We want to find the biaxial strain in the (0001) plane at which MgGeN2 (P3m1) has a volume per atom of 12.44 Å³, give or take 0.01 Å³. To find it, we run PBEsol in SIESTA 5.4.2. We can only run the calculation at a fixed set of settings, namely -0.5, 0, +0.5 and +1 %.

We start at 0 % and get 12.25 Å³. The value so far is too low. We know that stretching a crystal usually gives it more volume, so the next setting should lie on the side that corrects this. That points to +0.5 %, which gives 12.34 Å³. A straight line through the last two results hits the target at roughly +1.06 %. The nearest setting to that is +1 %, which gives 12.43 Å³. So the result falls within the tolerance, and the search is finished after three runs.